This section finds the share of Ba replaced by Ca at which BaZrO3 (I4/mcm) has a band gap of 5.059 eV, within 0.009 eV. The runs use HSE03 in VASP. Before these calculations, the structures were relaxed with r2SCAN. The available runs are limited to 0, 25, 50, 75 and 100 %.

A first run is made at 0 %. The result is 4.429 eV.
The opening run used the extreme setting at one end. Its result was too low. So the search moves inward to 50 %. This gives 4.975 eV.
The direction was right, but the step was too small. A run further on, at 75 %, gives 5.038 eV.
The target is not yet reached, though the step went the right way. The next run at 100 % gives 5.085 eV.
Neither 75 % nor 100 % reaches 5.059 eV within the tolerance, though the target lies between their results. These two settings are neighbours, so no setting fits. Of the two, 75 % is closer, with 5.038 eV. A straight line through both results meets the target near 86 %.

The following table gives every run in this section, in the order in which it was carried out.

```
share replaced (%)	band gap (eV)
0	4.429
50	4.975
75	5.038
100	5.085
```